The question here is which biaxial strain in the (001) plane brings the volume per atom of C (diamond) to 6.190 Å³ within 0.020 Å³. It is answered with PBE calculations in SIESTA. At settings other than 0, +1.2, +2.4 and +3.6 %, no runs could be done.

The first run, at 0 %, gives 5.804 Å³. Up to this point the value was too low. It is known that stretching a crystal usually gives it more volume, so the search moved to +1.2 % and obtained 5.927 Å³. A linear estimate from the last two runs puts the target at about +3.8 %, so the next run is at +3.6 %, the nearest setting available. It gives 6.177 Å³. The result lies close enough to 6.190 Å³ to count as a match, and the search stopped here.